# Biaxial strain in the (0001) plane required for a given volume per atom of ZrTe (WC type)

At what biaxial strain in the (0001) plane does the volume per atom of ZrTe (WC type) equal 23.895 Å³ to within 0.030 Å³? This is determined by MACE-MPA-0 calculations in MACE 0.3.16. The set of permitted settings is restricted to -0.75, 0, +0.75 and +1.5 %.

Run 1: at 0 %, result 23.439 Å³. It is known that stretching a crystal usually gives it more volume. With the present value too low, the next run uses +1.5 % and gives 23.879 Å³. With this result the target of 23.895 Å³ is reached within the tolerance, and the search stops.